Which of the 9 films with (010) faces that contain boron reaches a work function of 4.458 eV, within 0.080 eV? The candidates are calculated in turn with r2SCAN, using the unnamed code.

The following table gives the mean nearest-neighbour distance of the candidates, as obtained in earlier calculations.

\begin{tabular}{lrrr}
\hline
candidate & crystal structure & film & mean nearest-neighbour distance (Å) \\
\hline
TiNbB2(010) & Amm2 & 9.8 Å & 2.0599 \\
ScNb2VB4(010) & Amm2 & 8.3 Å & 2.0417 \\
Fe2CoNi3B6(010) & – & 9 Å, Co at the surface & 1.9217 \\
Lu2AlGaB8(010) & Amm2 & 13.8 Å & 1.9601 \\
Ti2BC(010) & P2\_1/m & 9.1 Å & 1.9855 \\
LuRuB4(010) & Pbam & 17.1 Å & 1.9500 \\
FeNiB2(010) & – & 9 Å, Fe at the surface & 1.9174 \\
ThReB4(010) & Cmmm & 4.8 Å & 2.0352 \\
ThWB4(010) & Cmmm & 14.4 Å & 2.0490 \\
\hline
\end{tabular}

In earlier results for films with (010) faces that contain boron, the mean nearest-neighbour distance and the work function mostly move in opposite directions: a larger mean nearest-neighbour distance goes with a smaller work function. This is used to select the next candidate.

The search opens with ScNb2VB4(010). Its work function is 3.820 eV.

Since the value lies below the target, Ti2BC(010) follows, with its smaller mean nearest-neighbour distance of 1.9855 Å. It yields 3.814 eV.

The calculation for Ti2BC(010) does not follow the rule of thumb, since it moved away from the target. The mean nearest-neighbour distance alone is therefore not decisive, and the search continues. Since the value lies below the target, LuRuB4(010) follows, with its smaller mean nearest-neighbour distance of 1.9500 Å. It yields 4.494 eV.

Since this is within the tolerance, this crystal is the one that was looked for.